## What strain along [010] under uniaxial stress brings Ni3P2O8 (P2_1/c) to the wanted volume per atom

The task is to find the strain along [010] under uniaxial stress at which Ni3P2O8 (P2_1/c) has a volume per atom of 10.529 Å³, to within 0.009 Å³. The volume per atom is calculated with PBEsol in VASP 6.6.1. We are restricted to runs at 0, +1, +2 and +3 %.

Starting at 0 %, we obtain 10.411 Å³. The value so far is too low. Since stretching a crystal usually gives it more volume, the next setting to try is +2 %, which gives 10.502 Å³.

From a straight line through the two latest points, the target should be near +2.6 %. At +3 %, the nearest possible setting, we get 10.546 Å³. No setting meets the target. The target of 10.529 Å³ falls between the results for +2 % and +3 %, two neighbouring settings, yet both miss it by more than the tolerance. The nearest result comes from +3 %, at 10.546 Å³, and a straight line between the two gives roughly +2.6 %.

To close, the runs are gathered in one table, kept in the order in which they were made.

| strain (%) | volume per atom (Å³) |
|---|---|
| 0 | 10.411 |
| 2 | 10.502 |
| 3 | 10.546 |